Question: at what strain along [110] under uniaxial stress does the transverse strain of ScInN2 (P4/mmm) reach -0.284 %, within 0.030 %? I answered this with r2SCAN calculations in VASP. The setting can only take the values -1, -0.5, +0.5 and +1 %.

I began at -1 % and got 0.293 %. The last value is too high, and a crystal that is stretched in one direction usually shrinks across it. The next setting is therefore +0.5 %, with a result of -0.139 %.

Fitting a line through the last two results puts the target near +1.00 %. I ran the nearest setting, +1 %: -0.275 %. This meets the target within the tolerance. Total: three runs.